**Crystals that contain gallium: a search by minimum direct gap**

Which of 13 crystals that contain gallium has a minimum direct gap of 1.11 eV, within 0.10 eV? The minimum direct gap is calculated for one candidate at a time, with HSE06 in VASP. The geometries used here were relaxed with another method, PBEsol. For every candidate, the mean atomic mass is already available:

```
candidate           mean atomic mass (u)
Al3Ga3In2N8 (Pm)                      39
Ga3AsP2 (P3m1)                        58
Ga4SbAsP2 (Pmm2)                      67
Ga4SbAs2P (Pmm2)                      73
Cs2LiGaCl6 (Fm-3m)                    56
VGaS4 (Cmcm)                          41
LiGaO2 (I4_1/amd)                     27
SrTiGaIr (F-43m)                      99
Sr2GaSbO6 (Fm-3m)                     46
Sr3NbGaO7 (I4mm)                      45
GaInAu2S4 (P222_1)                    88
ScAlGaN3 (I4mm)                       31
YGa2N3 (Immm)                         45
```

Among crystals that contain gallium, earlier results link mean atomic mass and minimum direct gap. A higher mean atomic mass mostly means a smaller minimum direct gap. We pick candidates on that basis.

Start with ScAlGaN3. The result is 1.98 eV.

That is too high. So a crystal with a higher mean atomic mass is next: Sr3NbGaO7, with 45 u. It gives 2.23 eV.

This is further from the target, not closer. So the mean atomic mass is not the only factor. We go on with the search after Sr3NbGaO7. Since the value is too high, Ga4SbAsP2 is tried next for its higher mean atomic mass of 67 u. It gives 1.26 eV.

A linear estimate from the last two results gives a mean atomic mass of about 70 u. The closest remaining candidate is Ga4SbAs2P (73 u). Its result is 1.12 eV.

The result meets 1.11 eV. This is the crystal we sought, found after four runs.